Question: at which isotropic strain does the shortest interatomic distance of Ag (fcc) reach 2.948 Å, within 0.010 Å? Calculations with r2SCAN in the unnamed code answer it. The set of possible settings is fixed. It consists of -0.58, -0.55, 0, +0.23, +2.32 and +2.64 %.

First run: 0 %, giving 2.902 Å.

Because stretching the lattice lengthens the bonds and the current value is too low, the next setting to try is +2.32 %. This yields 2.970 Å.

The results at 0 % and +2.32 % bracket the target. So +0.23 % is next. Result: 2.909 Å.

The search ends without a match. The target 2.948 Å falls between the results for +0.23 % and +2.32 %, two neighbouring settings. Neither lies within the tolerance. +2.32 % comes closest, at 2.970 Å. Linear interpolation puts the target near +1.566 %.